Setting the density of Sr2SnO4 (I4/mmm) through the choice of biaxial strain in the (001) plane

Using Quantum ESPRESSO with PBE, we change the biaxial strain in the (001) plane for Sr2SnO4 (I4/mmm) until its density lies within 0.010 g/cm³ of 5.484 g/cm³. You can run the calculation at -1.5, -0.75, 0, +0.75 and +1.5 %, but at no other setting.

We start at −0.75 % and obtain 5.591 g/cm³. The value so far is too high. Since stretching a crystal usually lowers its density, the next setting is 0 %, which gives 5.534 g/cm³.

From a straight line through the last two points, the target lies at about +0.66 %. At +0.75 %, the nearest available setting, the run gives 5.478 g/cm³. The result is close enough to 5.484 g/cm³, and the search ends here.